The aim is to find the pressure giving K3IO (Pm-3m) a band gap of 1.52 eV, accurate to 0.02 eV. Each run is a PBEsol calculation in VASP 6.6.1. Any answer must be taken from the settings that can actually be run, which are 0, 2, 4 and 6 GPa.

The first run, at 0 GPa, gives 1.08 eV. With the first run at the end of the available range and its result too low, the search can only move one way. Next is 4 GPa, which gives 1.39 eV.

The linear estimate based on the last two results is about 5.7 GPa, so the next run is at 6 GPa, the nearest available setting. It gives 1.52 eV. The result lies within the tolerance, which ends the search after three runs.